The goal is to find, among 8 crystals that contain selenium, a crystal whose minimum direct gap is 6.42 eV to within 0.20 eV. The minimum direct gap was computed with mTASK in VASP, candidate by candidate. The atomic positions and cells were relaxed with PBEsol first, and the calculations here were run on those structures.

For each candidate, the mean atomic mass is already available:

| candidate | structure | mean atomic mass (u) |
|---|---|---|
| LaNbSe4 | C2/c | 91 |
| Na6SeS2 | I4/mmm | 31 |
| ZnSe | P6_3/mmc | 72 |
| ZnCdTeSe | P3m1 | 96 |
| Li6SeS2 | I4/mmm | 21 |
| MgCdTeSe | P3m1 | 86 |
| K6SeS2 | I4/mmm | 42 |
| BaSe3 | P-42_1m | 94 |

Among crystals that contain selenium, the earlier data show mean atomic mass and minimum direct gap mostly moving in opposite directions: a higher mean atomic mass usually means a smaller minimum direct gap. The choice of candidates follows that.

First up: ZnCdTeSe, with a minimum direct gap of 2.24 eV. Since the result is below the target, I picked a crystal with a lower mean atomic mass, K6SeS2 with 42 u, and got 6.54 eV. This crystal fits 6.42 eV, which means the search is over after two runs.